The effective hole mass of crystals that contain sulfur and a search for a target value

We search 15 crystals that contain sulfur for one with an effective hole mass of 0.48 mₑ. A deviation of up to 0.06 mₑ is accepted. Each candidate is calculated in turn with r2SCAN in VASP.

We already have the band gap of each candidate from earlier calculations. The values are as follows.

<table>
<tr><th>candidate</th><th>band gap (eV)</th></tr>
<tr><td>Nb2Pd3S8 (Pbam)</td><td>0.82</td></tr>
<tr><td>In2Ag2Te3S (C2)</td><td>0.57</td></tr>
<tr><td>SrSO3 (P2_1/m)</td><td>4.98</td></tr>
<tr><td>BeS (P4_2/mnm)</td><td>3.76</td></tr>
<tr><td>SnSbPS6 (R3)</td><td>0.48</td></tr>
<tr><td>Zr2SN2 (P-3m1)</td><td>0.90</td></tr>
<tr><td>SrSeS (Cmmm)</td><td>1.23</td></tr>
<tr><td>HfSnS4 (I-4)</td><td>1.92</td></tr>
<tr><td>CsRbPt3S4 (Cmmm)</td><td>1.73</td></tr>
<tr><td>GaAg2BiS4 (I-42m)</td><td>0.83</td></tr>
<tr><td>MgCd5SeS5 (Cm)</td><td>1.74</td></tr>
<tr><td>ZnCd8Hg3Se10S2 (P1)</td><td>0.66</td></tr>
<tr><td>Mg2Zn3HgS6 (P3m1)</td><td>1.48</td></tr>
<tr><td>In6TeSe2S12 (I4/m)</td><td>1.76</td></tr>
<tr><td>ZnCuAgSiS4 (I-4)</td><td>1.56</td></tr>
</table>

Earlier results for crystals that contain sulfur help here. In them, band gap and effective hole mass mostly increase together. The choice of candidate follows from this. The first candidate is In2Ag2Te3S. Its effective hole mass comes out at 0.18 mₑ. This result is too low. A crystal with a larger band gap is tried next. That is SrSeS, with a band gap of 1.23 eV. It gives 0.82 mₑ. Drawing a straight line through the two latest results gives a band gap of about 0.88 eV. The nearest candidate left is Zr2SN2, with a band gap of 0.90 eV. Its result is 0.46 mₑ. This value is close enough to 0.48 mₑ. The search is complete after three runs.